### Looking among crystals that contain scandium for a set shear modulus

One at a time, 8 crystals that contain scandium are calculated with r2SCAN in the unnamed code until one has a shear modulus of 54 GPa, within 1 GPa. The volume per atom of every candidate is already known from earlier calculations. The values are these.

| candidate | volume per atom (Å³) |
|---|---|
| ScZnAlO4 (Imma) | 10.6 |
| ScAl2GaO6 (R3) | 9.5 |
| ScGaSi2O7 (C2) | 10.8 |
| LuSc2AlO6 (R3) | 11.3 |
| ScAl3N4 (P-43m) | 11.4 |
| Sc4Al3Ru (Im-3m) | 18.4 |
| GdScO3 (Pnma) | 12.5 |
| ScIn2Cu3O6 (C2/m) | 13.4 |

For crystals that contain scandium, earlier results link a larger volume per atom with a lower shear modulus in most cases. That trend steers the choice of candidate.

Starting with ScIn2Cu3O6, the result is 41 GPa. The result falls short. Choosing a smaller volume per atom leads to ScAl3N4 (11.4 Å³), which gives 89 GPa. Joining the last two points with a straight line gives a volume per atom near 12.9 Å³. GdScO3, with 12.5 Å³, is nearest among the rest and gives 89 GPa. The search ended without a match. The results so far and the rule guiding the search put the volume per atom of the wanted crystal between 12.5 Å³ and 13.4 Å³. No untried candidate falls in that range. The closest result was that of ScIn2Cu3O6, at 41 GPa.